Among 12 crystals of space group Pm that contain phosphorus, one with a mean nearest-neighbour distance of 2.476 Å (tolerance 0.010 Å) is sought. Each candidate is calculated in turn with PBE in VASP.

The mean atomic mass, already known, is listed for each candidate:

| candidate | mean atomic mass (u) |
|---|---|
| Al2Ga2Sb2AsP | 68 |
| In4B2AsP5 | 59 |
| Fe3Rh3AsP2 | 68 |
| ScGa2BP4 | 40 |
| Ga2In4AsP5 | 69 |
| AlGa5Sb3As2P | 77 |
| TaNbP2O10 | 35 |
| Ga2In2Sb2AsP | 90 |
| Al12Sb2As9P | 53 |
| Al2GaInP3N | 43 |
| AlGa2AuP4 | 61 |
| GaAuAsP | 93 |

For crystals of space group Pm that contain phosphorus, earlier results link a higher mean atomic mass mostly to a larger mean nearest-neighbour distance. The next candidate is picked accordingly. First: ScGa2BP4, giving 2.210 Å. The result is too low. AlGa2AuP4, with the higher mean atomic mass of 61 u, follows and gives 2.376 Å. A linear estimate places the target near a mean atomic mass of 74 u. Of the remaining candidates, AlGa5Sb3As2P (77 u) is closest and yields 2.511 Å. A straight line through the last two results puts the target at a mean atomic mass of about 73 u. Nearest among those left is Ga2In4AsP5 (69 u), which gives 2.482 Å. The result meets 2.476 Å within the tolerance, and this crystal is the one looked for.